Using PBE in Quantum ESPRESSO 7.5, runs at several settings of strain along a shortest lattice vector under uniaxial stress are made until the ionisation energy of Hf3TeSe5 (single layer) lies within 0.002 eV of 5.335 eV. Runs can be done only at -1.6, -0.8, 0, +0.8 and +1.6 %.

Starting at 0 %, the result is 5.325 eV. One run cannot tell which way raises the value, so the next is at +0.8 %. It gives 5.331 eV. A straight line through the last two runs reaches the target at about +1.33 %. The nearest available setting is +1.6 %, which gives 5.336 eV. The search therefore ends here, after three runs, with a result close enough to 5.335 eV.